The question is which of 14 crystals of three elements has a transverse speed of sound of 3.225 km/s, within 0.080 km/s. The transverse speed of sound is calculated with PET-OMAD-S in UPET, one candidate at a time.

Each candidate has a known volume per atom from previous calculations. The table shows these values.

| candidate | volume per atom (Å³) |
|---|---|
| BaZn2Si2 (I4/mmm) | 19.81 |
| Sc3InO (Pm-3m) | 16.93 |
| ZnCu3S4 (P-43m) | 17.42 |
| NbCo2Rh (P4/mmm) | 12.51 |
| AlMoN2 (R-3m) | 8.97 |
| Ti3Ru2Os (P-3m1) | 14.19 |
| SrAuO2 (P4/mmm) | 14.76 |
| AlIn3As4 (P-43m) | 26.80 |
| Ti3Mo3Si4 (Amm2) | 14.32 |
| YNbO4 (C2/c) | 12.09 |
| BaCa3S4 (Pm-3m) | 25.32 |
| YScN2 (P3m1) | 15.06 |
| W2GeSn3 (Cm) | 18.13 |
| Mg3ZnSe4 (R-3m) | 19.75 |

Earlier results for crystals of three elements show a trend. Those with a larger volume per atom mostly have a lower transverse speed of sound. This trend guides the choice of candidates.

The first candidate is SrAuO2. Its transverse speed of sound comes out as 2.247 km/s. The value falls short of the target. The search moves to a smaller volume per atom. AlMoN2 has 8.97 Å³ and gives 5.697 km/s. A linear estimate from the last two results points to a volume per atom near 13.12 Å³. The closest remaining candidate is NbCo2Rh (12.51 Å³). Its result is 3.622 km/s. From a straight line through the last two results, the volume per atom should be about 13.19 Å³. Ti3Ru2Os, with 14.19 Å³, is the nearest one left. It gives 3.219 km/s. This crystal is the one that was searched for.